### The ionisation energy of films that contain hydrogen and the choice of a crystal

Calculations with r2SCAN in VASP 6.6.1 are used to find which of 9 films that contain hydrogen has an ionisation energy of 6.8 eV, within 0.1 eV. They are made for one candidate at a time. Before these calculations were made, the structures were relaxed with PBEsol, a different method. For each candidate, the band gap is already known from previous calculations, and the table below gathers them.

<table>
<tr><th>candidate</th><th>crystal structure</th><th>film</th><th>band gap (eV)</th></tr>
<tr><td>Li3AgHN(001)</td><td>–</td><td>10 Å, Ag at the surface</td><td>1.423</td></tr>
<tr><td>Sr2Ca2H7Br(010)</td><td>–</td><td>14 Å, Br at the surface</td><td>3.590</td></tr>
<tr><td>Si3H(111)</td><td>–</td><td>9 Å, H-capped, H at the surface</td><td>1.339</td></tr>
<tr><td>Sr3H2F4(111)</td><td>–</td><td>10 Å, H at the surface</td><td>4.962</td></tr>
<tr><td>NaHO(010)</td><td>P2_1/m</td><td>5.1 Å</td><td>3.086</td></tr>
<tr><td>BaH2(001)</td><td>Pnma</td><td>7.8 Å</td><td>3.097</td></tr>
<tr><td>BaHCl(100)</td><td>–</td><td>9 Å, Ba at the surface</td><td>4.086</td></tr>
<tr><td>Li3Al3H2F10(110)</td><td>–</td><td>9 Å, H at the surface</td><td>6.342</td></tr>
<tr><td>Rb2CaH3Br(001)</td><td>–</td><td>15 Å, Br at the surface</td><td>4.093</td></tr>
</table>

The choice is guided by what earlier results show for films that contain hydrogen: a larger band gap usually comes with a higher ionisation energy. We begin with BaHCl(100) and obtain 5.0 eV. Too low. Following the rule of thumb, we choose Li3Al3H2F10(110), whose band gap of 6.342 eV is larger, and find 8.0 eV. By a linear estimate the target should lie at a band gap of about 5.440 eV. No remaining candidate is closer than Sr3H2F4(111), at 4.962 eV, and its result is 5.9 eV. The search therefore finishes without finding the crystal it was meant to find. From the values obtained and the rule behind the choice of candidates, one expects that crystal to have a band gap in the range from 4.962 eV to 6.342 eV. The candidates still untried all lie outside this range. The closest value seen so far is 5.9 eV, obtained for Sr3H2F4(111).